For BaPb3O4 (I4mm), the strain along [100] under uniaxial stress is sought at which the mean nearest-neighbour distance amounts to 2.3396 Å, with a tolerance of 0.0006 Å. Calculations with PBEsol in the unnamed plane-wave code serve to find it. The settings open to calculation are restricted to -0.75, 0, +0.75 and +1.5 %.

The search is begun at -0.75 %, where 2.3357 Å is obtained. Because the current result is too low and stretching a crystal usually moves its atoms apart, the search proceeds to +0.75 %. The value found there is 2.3436 Å. A straight line drawn through the last two points meets the target at about -0.01 %. The next run is carried out at the nearest available setting, 0 %, with the result 2.3396 Å. With this result the target of 2.3396 Å is reached within the tolerance, and the search is ended.